Task: find the strain along [0001] under uniaxial stress that brings the transverse strain of NiSb (NiAs type) to 0.957 %. The result may deviate by 0.090 %. We compute with LDA in GPAW. Only the following settings can be computed: -3, -1.5, +1.5 and +3 %.

A run at -1.5 % comes first. It returns 0.465 %. The value so far is too low. We know that a crystal that is stretched in one direction usually shrinks across it. The next setting is therefore -3 %. It gives 0.946 %. This is within the tolerance. The search ends.